At what biaxial strain in the (10-10) plane does the volume per atom of Si3GeSnC3 (P3m1) come to 14.011 Å³, within 0.020 Å³? Calculations with CHGNet 0.3.0 in the chgnet package answer this. The computed data cover only the settings -0.75, 0, +0.75 and +1.5 %.

Run one, at +0.75 %, gives 14.069 Å³. The value so far is too high. Since stretching a crystal usually gives it more volume, the next run uses 0 %, which gives 13.970 Å³. The target of 14.011 Å³ falls between the results of the neighbouring settings 0 % and +0.75 %, and the search ends without a setting that meets it. Linear interpolation suggests about +0.31 %. Of the two, 0 % is closer, with 13.970 Å³.